We ask at which biaxial strain in the (010) plane the effective electron mass of TiGe2O6 (C2) reaches 1.47 mₑ, within 0.02 mₑ. PBE calculations in SIESTA answer this. Calculations are available only at -3, -2, -1 and 0 %.

The search begins at 0 %, with a result of 1.57 mₑ. The search began at an end of the available settings. That result exceeds the target. The next candidate is -1 %, on the only side left. It yields 1.46 mₑ. The target is reached within the tolerance. In total, two runs were made.